The aim is to find, among 10 crystals of two elements, one with a Young's modulus of 165 GPa within 5 GPa. Candidates are calculated one by one using revPBE in GPAW. Earlier calculations give the following values of mean nearest-neighbour distance for the candidates.

```
candidate             mean nearest-neighbour distance (Å)
GaAs (zinc blende)                                 2.5146
Mg2Pt (antifluorite)                               2.7393
ZnO (rock salt)                                    2.1795
Si5Ge3 (P-43m)                                     2.4114
PbS (rock salt)                                    3.0258
AlN (zinc blende)                                  1.9195
PbTe (rock salt)                                   3.3074
PbSe (rock salt)                                   3.1319
Si3Ge (P-4m2)                                      2.4008
TiCo (CsCl type)                                   2.6031
```

Earlier results for crystals of two elements show that those with a larger mean nearest-neighbour distance mostly have a lower Young's modulus, and this guides the choice of the next candidate.

For the first candidate, AlN, the result is 290 GPa. Since the value is too high, Mg2Pt is tried next because of its larger mean nearest-neighbour distance of 2.7393 Å. Its result is 66 GPa. Linear estimate for the mean nearest-neighbour distance at the target: about 2.3770 Å. Nearest remaining candidate: Si3Ge, at 2.4008 Å, giving 140 GPa. From the last two results, a linear estimate places the target at about 2.2864 Å in mean nearest-neighbour distance. Among those left, ZnO is nearest, with 2.1795 Å, and returns 162 GPa. This crystal meets the target of 165 GPa, which concludes the search after four runs.